How to pick, from crystals that contain silver, a crystal with a given band gap

This search asks which of 11 crystals that contain silver reaches a band gap of 0.344 eV, with a tolerance of 0.050 eV. The calculations use PBEsol in GPAW and treat the candidates one by one. The formation energy of each candidate is already known from earlier calculations, and the table below lists it.

```
candidate	structure	formation energy (eV/atom)
Ag2PbAsI	P3m1	-0.109
CsAg2Cl3	Cmcm	-0.976
ScAgSe2	R3m	-1.080
LaAg	CsCl type	-0.225
AgPd	R-3m	-0.053
RbAgCl2	P4/mmm	-1.039
AlAg2Sn	P-6m2	0.045
CoAgSiGe	Pmc2_1	-0.137
Ni2AgSn	Heusler	-0.095
YScAg2S4	Cmm2	-1.320
Ag6HS2Cl	C2	-0.052
```

We can let earlier results guide the search. Among crystals that contain silver, those with a higher formation energy have mostly shown a smaller band gap.

We begin with ScAgSe2, whose band gap comes out as 0.660 eV.

The result is too high. Following our rule, we turn to CsAg2Cl3, which has a higher formation energy of -0.976 eV/atom, and obtain 2.319 eV.

The result for CsAg2Cl3 has moved away from the target, against our rule of thumb, which shows that the formation energy is not all that matters. We continue the search from here. Since the result is too high, the next candidate should have a higher formation energy. AlAg2Sn, at 0.045 eV/atom, gives 0.000 eV.

Estimate by straight line: formation energy ≈ -0.106 eV/atom. Next Ag2PbAsI (-0.109 eV/atom): 0.326 eV.

This crystal therefore meets the target of 0.344 eV within the tolerance, and the search stops after four runs.